Screening films that contain zinc for a target band gap

Sequential LDA calculations in VASP are used to identify, among 10 films that contain zinc, a crystal with a band gap of 0.858 eV within 0.100 eV.

For each candidate, the mean nearest-neighbour distance is available from earlier calculations and is given in the table below.

| candidate | crystal structure | film | mean nearest-neighbour distance (Å) |
|---|---|---|---|
| Zr4ZnPt(100) | C2/m | 10.7 Å | 2.76 |
| TiZnMoO6(010) | Cm | 3.7 Å | 1.79 |
| ZnSiN2(11-20) | R3m | 9.1 Å | 1.75 |
| ScZnAlO4(11-20) | R3m | 8.0 Å | 1.88 |
| Mg3ZnS4(110) | P4/mmm | 12.7 Å | 2.48 |
| Mg2ZnO3(100) | P2_1/m | 15.3 Å | 2.01 |
| LaDyZnCd(110) | F-43m | 5.2 Å | 2.95 |
| Zn3Al8In4Pt3(100) | – | 9 Å, In at the surface | 2.55 |
| ZnTe(110) | zinc blende | 8.5 Å | 2.56 |
| ZnAlAu4(110) | – | 9 Å, Zn at the surface | 2.68 |

Earlier results for films that contain zinc show that a larger mean nearest-neighbour distance mostly accompanies a smaller band gap. This trend guides the choice of candidates.

1. Initial candidate: ZnAlAu4(110), with 0.000 eV.
2. The result is too low. Next is a crystal with a smaller mean nearest-neighbour distance: Mg3ZnS4(110), with 2.48 Å. It gives 1.179 eV.
3. A straight line through the last two results places the target at a mean nearest-neighbour distance of about 2.53 Å. The closest remaining candidate is Zn3Al8In4Pt3(100) (2.55 Å), which gives 0.000 eV.

The search concludes with a negative result. From the values obtained and the guiding rule, the mean nearest-neighbour distance of the sought crystal is bounded by 2.48 Å and 2.55 Å. No untried candidate falls between these bounds. The closest result, 1.179 eV, was obtained for Mg3ZnS4(110), after three runs in total.